We look for the pressure at which the volume per atom of V6As5P (P-62m) equals 14.45 Å³, allowing a tolerance of 0.03 Å³. The answer comes from calculations with PBEsol in GPAW 26.7.0. The data set covers the settings 0, 1.5, 3 and 6 GPa and no others.

A first calculation at 1.5 GPa yields 14.31 Å³. Because pressure lowers the volume per atom, a result that is too low tells us which side to search on. The next run uses 0 GPa and gives 14.45 Å³. This is within the tolerance, so the search ends here.